## Which biaxial strain in its plane brings VCl3 (single layer) to the set mean nearest-neighbour distance

The question is at which biaxial strain in its plane the mean nearest-neighbour distance of VCl3 (single layer) comes to 2.3582 Å, within 0.0004 Å. It is settled by PBEsol calculations run in GPAW. The settings open to us are limited to 0, +1.5, +3 and +4.5 %.

At 0 % the result is 2.3536 Å. Next run: +3 %, chosen because the value is too low and stretching a crystal usually moves its atoms apart. It gives 2.3598 Å. With the target between the values at 0 % and +3 %, the run at +1.5 % gives 2.3580 Å. This is within the tolerance, so the search ends. Exactly 2.3582 Å would need about +1.67 %, interpolated between the runs.